Finding the uniaxial strain along z at which Rh (fcc) reaches a set shortest interatomic distance

Target: a shortest interatomic distance of 2.682 Å for Rh (fcc), with a tolerance of 0.002 Å. The setting to vary is the uniaxial strain along z, and the calculations use r2SCAN in the unnamed code. Only the settings -3, -2.5, -2, -1.5, -1, -0.5 and 0 % are available, so the search is limited to these values.

The search opens with a run at 0 %, which gives 2.688 Å. The value so far is too high. Since stretching a crystal usually moves its atoms apart, we move to -1.5 %, which gives 2.668 Å. The linear estimate from the last two runs puts the target near -0.45 %. We run at -0.5 %, the closest setting available, and get 2.681 Å. That result is close enough to the target of 2.682 Å, and we stop after three runs.